## Finding the biaxial strain in the (001) plane that sets the strain normal to the plane of Ni2SiGe (P2_1/m)

We wish to know the biaxial strain in the (001) plane at which the strain normal to the plane of Ni2SiGe (P2_1/m) comes to -2.06 %, give or take 0.20 %. Calculations with LDA, carried out in CP2K, will settle the question. We are restricted to the settings -2, -1, +1 and +2 %, since runs are possible at these and at no others.

We begin at -2 % and obtain 2.32 %.
As the current value is too high and a crystal that is stretched in a plane usually gets thinner across it, the search moves to -1 %. This gives 1.09 %.
Drawing a straight line through the two most recent results, we expect the target near +1.6 %. We therefore run at +2 %, the closest setting to hand, and obtain -2.12 %.
The value is now close enough to -2.06 %, and no further runs are needed.